Among 11 crystals of space group Pmm2, we look for one that reaches a transverse speed of sound of 2.19 km/s, within 0.03 km/s, calculating each candidate with Stillinger-Weber in LAMMPS. Earlier calculations provide the following values of the mean nearest-neighbour distance for the candidates.

| candidate | mean nearest-neighbour distance (Å) |
|---|---|
| CdHgTeS | 2.614 |
| Cd2Hg2Te2SeS | 2.634 |
| Cd2Hg2SeS3 | 2.545 |
| Zn3CdTe3S | 2.538 |
| Zn3CdTeSe2S | 2.456 |
| Cd3TeSeS | 2.599 |
| Cd6Te2SeS3 | 2.602 |
| Cd4TeSe3 | 2.644 |
| Zn6Te2SeS3 | 2.439 |
| Zn3CdTe3Se | 2.575 |
| Zn4TeSeS2 | 2.429 |

To choose among the candidates, the search uses what earlier results show for crystals of space group Pmm2, namely that a larger mean nearest-neighbour distance mostly comes with a lower transverse speed of sound.

The first candidate, Zn4TeSeS2, gives 2.49 km/s. A larger mean nearest-neighbour distance should bring the value down, so we try Zn3CdTe3S (2.538 Å) and find 2.16 km/s. That matches the target of 2.19 km/s, and the search stops after two runs.